### Effect of share of Sc replaced by Al on the lattice parameter a of Sc5InN6 (C2/m)

Goal: find the share of Sc replaced by Al at which Sc5InN6 (C2/m) has a lattice parameter a of 16.4563 Å, within 0.0600 Å. We use PBE calculations in Quantum ESPRESSO 7.5. The data set covers 0, 20, 60, 80 and 100 % and no other settings.

At 80 %, the first run gives 15.7088 Å.

Too low. A single run gives no direction, so we try 20 %. The result is 16.4366 Å.

This matches the target of 16.4563 Å within the tolerance. The search stops after two runs.